We have 9 crystals of four elements and want the one whose minimum direct gap is 1.9 eV, give or take 0.1 eV. Each candidate is calculated separately with PBE in VASP 6.6.1. The mean atomic mass is already known for every candidate, as listed below.

\begin{tabular}{lrr}
\hline
candidate & structure & mean atomic mass (u) \\
\hline
Ba2SrTi3O9 & P4/mmm & 43 \\
Ba2LaNbO6 & Amm2 & 60 \\
LuScB2O6 & R-3 & 34 \\
K2BiSbO6 & R3 & 50 \\
NaTa3Zn2O10 & P4/mmm & 54 \\
Y2ScAlN4 & Pmm2 & 38 \\
Li4SiGeTe6 & Cm & 75 \\
Zr2Co2SbAs & R3m & 83 \\
BaCu2PBr & I4mm & 75 \\
\hline
\end{tabular}

Looking at earlier results for crystals of four elements, the ones with a higher mean atomic mass mostly show a smaller minimum direct gap, so the mean atomic mass serves as a guide in the choice.

The first candidate is NaTa3Zn2O10, and its minimum direct gap comes out at 0.6 eV. We are below the target, so I chose LuScB2O6, which has a lower mean atomic mass (34 u). The calculation gives 4.4 eV. Drawing a straight line through the last two points, the target sits near a mean atomic mass of 47 u. The closest remaining crystal is K2BiSbO6, at 50 u, which gives 1.6 eV. Fitting a straight line to the last two results gives a mean atomic mass of about 48 u. The remaining candidate closest to that is Ba2SrTi3O9 (43 u), and it comes out at 2.0 eV. So this crystal is the one, found after four runs.